The aim here is to find the share of In replaced by Al at which the lattice parameter b of GaIn3Te3Se (Immm) reaches 5.819 Å within 0.020 Å, using SevenNet-l3i5 calculations in SevenNet 0.13.0. Runs are available at 0, 33.3, 66.7 and 100 % and at no other settings, which means the setting in question can only be one of these.

The search begins at 33.3 %, where the result is 6.131 Å. As the result is too high and the direction of change is not yet known, the next run is placed at 100 %, which yields 5.811 Å. Since the value is within the tolerance, the search ends at this run, having used two runs in total. An interpolation between the runs places the exact value of 5.819 Å at roughly 98.3 %.